The aim is to find the strain along [0001] under uniaxial stress at which Ga2AsP (R3m) has a maximum zone-centre phonon frequency without LO shift of 328 cm⁻¹, within 1 cm⁻¹. Each run is a PBE calculation in VASP 6.6.1. Only -1.5, 0, +1.5 and +3 % are possible as settings for the runs.

At −1.5 %, the first value is 346 cm⁻¹. The first run used a setting at one end of the range, and its result was too high. Only settings on one side of it remain. The next run uses 0 % and gives 337 cm⁻¹. A straight line through the last two runs reaches the target at about +1.5 %. The nearest available setting is +1.5 %, which gives 328 cm⁻¹. That lies within the tolerance around the target of 328 cm⁻¹. The search stops here.